**Screening crystals that contain silver by maximum zone-centre phonon frequency without LO shift**

We search 9 crystals that contain silver for a maximum zone-centre phonon frequency without LO shift of 202.8 cm⁻¹, with a tolerance of 20.0 cm⁻¹, calculating one candidate at a time with PBEsol in the unnamed code. For each candidate the volume per atom is known from earlier work, and the values are shown below.

<table>
<tr><th>candidate</th><th>volume per atom (Å³)</th></tr>
<tr><td>InAg4Sn2Sb (I4/mmm)</td><td>22.8</td></tr>
<tr><td>Zn2Ag (I4/mcm)</td><td>16.5</td></tr>
<tr><td>In2AgAuO4 (P-6m2)</td><td>14.6</td></tr>
<tr><td>Sc2GaAg (P4/mmm)</td><td>18.9</td></tr>
<tr><td>NiCu2Ag (P4mm)</td><td>12.4</td></tr>
<tr><td>AgSn3 (I4/mmm)</td><td>23.9</td></tr>
<tr><td>Sc2AgAuO4 (P-6m2)</td><td>13.5</td></tr>
<tr><td>AgAuSn (I4/mmm)</td><td>19.7</td></tr>
<tr><td>AlAgSe2 (I-42d)</td><td>24.0</td></tr>
</table>

For crystals that contain silver, previous calculations suggest that as the volume per atom rises, the maximum zone-centre phonon frequency without LO shift tends to fall. We choose the next candidate on that basis.

For Zn2Ag, the first candidate, the calculated maximum zone-centre phonon frequency without LO shift is 244.1 cm⁻¹.

Too high. A larger volume per atom should help, so Sc2GaAg is next, with a volume per atom of 18.9 Å³. It gives 240.9 cm⁻¹.

Since the value is too high, we try AgAuSn, whose volume per atom is larger at 19.7 Å³. The result is 148.8 cm⁻¹.

Over three runs, no crystal matched. Taking the results and the search rule together, the volume per atom of the crystal sought ought to lie between 18.9 Å³ and 19.7 Å³. No candidate left untried has a value in that range, so the search ends here. The best result was 240.9 cm⁻¹, for Sc2GaAg.